Goal: find the pressure that gives BeSO4 (I-4) an isotopically pure lattice thermal conductivity at 300 K of 19.82 W/(m K), to within 0.40 W/(m K). Method: PBEsol in VASP. Runs are possible only at 0, 1.5, 3 and 4.5 GPa.

The search begins at 0 GPa, where the value is 13.96 W/(m K). As the first run was made at an end of the range and fell short, there is just one direction left to explore. Trying 1.5 GPa gives 17.41 W/(m K). From the last two runs, a linear estimate gives about 2.5 GPa. The closest setting we can use is 3 GPa. This gives 19.87 W/(m K). That is close enough to 19.82 W/(m K). We stop here.